Calculations with PBEsol in VASP 6.6.1 are used to find the strain along [010] under uniaxial stress at which the maximum atomic spin moment of V2MnCoO7 (C2) comes to 4.120 μB, to within 0.007 μB. Calculations are available only at -3, -1.5, 0, +1.5 and +3 %.

Initially, a run is made at 0 %. It returns 4.065 μB. This is below the target. As a single run does not show which direction to take, a second run is made at +1.5 %. It gives 4.104 μB. The change was in the right direction, though insufficient. Continuing further, a run at +3 % gives 4.122 μB. This satisfies the tolerance. The search therefore ends, having required three runs in total. By interpolation between the runs, the exact target of 4.120 μB would correspond to about +2.83 %.